CdHgTeS (R3m): pressure needed for a given lattice parameter a

Target: lattice parameter a of 4.271 Å for CdHgTeS (R3m), within 0.005 Å. Setting to vary: pressure. Calculations with CHGNet 0.3.0 in the chgnet package. The available settings are 0, 0.5, 1 and 2 GPa. Nothing in between can be run.

Run 1, at 0 GPa, gives 4.368 Å. The result is too high. From physics, pressure usually shortens the lattice parameters. So the search goes to 1 GPa. It gives 4.318 Å.

From a straight line through the last two results: about 1.94 GPa. Nearest setting, 2 GPa, gives 4.268 Å. This is within the tolerance of the target. The search ends.